There are 12 sheets that contain selenium to choose from. We want one whose electron affinity is 5.03 eV, within 0.05 eV, and we calculate one candidate at a time with PBE+D3(BJ) in the unnamed code.

Earlier calculations provide a useful starting point. The table lists the band gap of every candidate.

| candidate | form | band gap (eV) |
|---|---|---|
| ZnCd3Se4 | 5 layers | 0.93 |
| ZrHf2Se6 | single layer | 0.45 |
| Hf3Se5S | 2 layers | 0.48 |
| MoSe2 | 4 layers | 0.86 |
| Ga3Te2Se | 2 layers | 1.30 |
| BiSb3Te4Se2 | single layer | 0.72 |
| Bi2TeSe2 | single layer | 1.18 |
| HfSeS | 3 layers | 0.61 |
| PtSe2 | single layer | 1.36 |
| Zr2HfSe6 | 4 layers | 0.23 |
| MoSeS | single layer | 1.58 |
| BiSbTeSe2 | 3 layers | 0.49 |

Earlier results for sheets that contain selenium show that those with a larger band gap mostly have a smaller electron affinity. We use this to guide the choice. We start the search with BiSbTeSe2 and obtain 4.76 eV. That is too low, so next we pick a crystal with a smaller band gap: Zr2HfSe6, at 0.23 eV. It gives 5.23 eV. A linear estimate from the last two results points to a band gap of about 0.34 eV. Among the remaining crystals, ZrHf2Se6 is closest at 0.45 eV, and it yields 5.03 eV. That is close enough to 5.03 eV, and the search ends with this crystal.